### Finding a crystal with the wanted mean nearest-neighbour distance among crystals that contain silicon

I looked for a crystal among 10 crystals that contain silicon with a mean nearest-neighbour distance of 2.650 Å, give or take 0.030 Å. Each candidate was calculated in turn with PBEsol in CP2K.

The candidates, with their known mean atomic mass:

| candidate | structure | mean atomic mass (u) |
|---|---|---|
| NiRuSiGe | Pmn2_1 | 65 |
| Ru2Si | P6_3/mmc | 77 |
| Hf3Pt4Si | Pm | 168 |
| Si3Sn7 | R3m | 92 |
| SiSn3O8 | R-3 | 43 |
| Si3SnC2 | P321 | 38 |
| RuSi | Pnma | 65 |
| HgSiH2O4 | Pmc2_1 | 37 |
| Zn2SiSnO6 | R3 | 37 |
| Hf3SiO8 | C2/m | 58 |

In earlier results for crystals that contain silicon, the mean nearest-neighbour distance is mostly larger when the mean atomic mass is higher. This trend guides the choice.

For RuSi, the first one I calculated, the mean nearest-neighbour distance is 2.443 Å. Since the result is below the target, I picked Si3Sn7, with a higher mean atomic mass of 92 u. Its result is 2.659 Å. This crystal is the match, and the search is finished after two runs.